**Finding the strain along [001] under uniaxial stress at which In5As2P3 (Cm) reaches a target mean nearest-neighbour distance**

At which strain along [001] under uniaxial stress does the mean nearest-neighbour distance of In5As2P3 (Cm) come to 2.563 Å, within 0.001 Å? This is determined with r2SCAN in VASP 6.6.1. The accessible settings are limited to -1.5, -1, -0.5 and 0 %.

The first run, at -0.5 %, gives 2.571 Å.

The result is too high. It is known that stretching a crystal usually moves its atoms apart, which points to -1.5 %. The run at -1.5 % gives 2.563 Å. The result matches the target of 2.563 Å within tolerance, and no further runs are needed.